## Finding a crystal with a set work function among films that contain silicon

The task was to find, among 10 films that contain silicon, one whose work function was 4.710 eV within 0.020 eV. Candidates were calculated one at a time with PBE in the unnamed plane-wave code. The table below lists the mean nearest-neighbour distance of each candidate from earlier calculations.

| candidate | crystal structure | film | mean nearest-neighbour distance (Å) |
|---|---|---|---|
| TiVSi2Ge2(110) | F222 | 4.2 Å | 2.529 |
| RuSi(001) | P2_13 | 21.3 Å | 2.397 |
| NiPtSi(11-20) | P3m1 | 3.9 Å | 2.288 |
| Ni6MoSi6(10-11) | P6/mmm | 11.0 Å | 2.343 |
| Pt2SiGe(010) | Pmc2_1 | 6.1 Å | 2.387 |
| Co2PtSi6(001) | Immm | 17.3 Å | 2.327 |
| Nb2Ni5Mo3Si5(110) | – | 10 Å, Nb at the surface | 2.375 |
| CoIrSiGe(001) | P2_1 | 9.6 Å | 2.338 |
| SnGeSiC(11-20) | R3m | 5.7 Å | 2.063 |
| WMoSi4(100) | Cmmm | 9.1 Å | 2.541 |

We relied on a trend seen earlier for films that contain silicon, where those with a larger mean nearest-neighbour distance mostly had a smaller work function.

The search began with SnGeSiC(11-20), at 4.769 eV. This was too high, so the next candidate had a larger mean nearest-neighbour distance: NiPtSi(11-20), at 2.288 Å. It gave 4.983 eV. For NiPtSi(11-20), the value went the wrong way, which showed that the mean nearest-neighbour distance was not the only factor. We carried on. To bring the value down, we picked Pt2SiGe(010), with a larger mean nearest-neighbour distance of 2.387 Å, and obtained 4.718 eV. This was the crystal the search had been looking for, found after three runs.